## Selecting a crystal from crystals of space group C2/m that contain oxygen by its transverse speed of sound

A transverse speed of sound of 4.98 km/s, within 0.10 km/s, is the target. The 14 candidates are crystals of space group C2/m that contain oxygen, and each is calculated individually with rigid-ion Morse in LAMMPS 22 Jul 2025.

For each candidate, the mean nearest-neighbour distance is available from earlier calculations. The table that follows gives these values.

| candidate | mean nearest-neighbour distance (Å) |
|---|---|
| Sr4GeSnO8 | 2.106 |
| Ti3GeO8 | 1.924 |
| Mg3Zn2O5 | 2.096 |
| CaZn3O4 | 2.086 |
| GeO2 | 1.856 |
| Ba4TiSnO8 | 2.207 |
| Al2O3 | 1.743 |
| Ti2SiGeO8 | 1.865 |
| BaCa3O4 | 2.404 |
| Mg2SiGeO6 | 1.895 |
| Ba4ZrSnO8 | 2.247 |
| Mg5ZnSi2O10 | 1.794 |
| Mg4ZnO5 | 2.105 |
| Al4GeO8 | 1.759 |

Earlier results for crystals of space group C2/m that contain oxygen point to a relation between mean nearest-neighbour distance and transverse speed of sound. A larger mean nearest-neighbour distance mostly comes with a lower transverse speed of sound. The search is guided by this relation. The search starts with Ba4TiSnO8, which gives 2.72 km/s. Since the result is too low, Al2O3 is chosen next for its smaller mean nearest-neighbour distance of 1.743 Å. It yields 4.98 km/s. This value is within the tolerance. The search thus ends after two runs with this crystal.